The aim is a lattice parameter b of 5.42 Å for WMoS4 (single layer), within 0.02 Å, and the share of S replaced by Se needed for it is determined by calculation (Stillinger-Weber, LAMMPS). Only the settings 0, 25, 50, 75 and 100 % are available for the runs.

A first run was made at 100 %, giving 5.72 Å.

Since the first run, at an extreme setting, gave a value that was too high, the settings on one side only are left. The next run is made with 50 %, giving 5.56 Å.

According to a straight line through the last two points, the target lies at about 6 %. A run at the nearest setting, 0 %, yielded 5.41 Å.

As the target is reached within the tolerance, the search is stopped. Three runs were made in all.

All runs described above are listed below in the order in which they were carried out.

| share replaced (%) | b (Å) |
|---|---|
| 100 | 5.72 |
| 50 | 5.56 |
| 0 | 5.41 |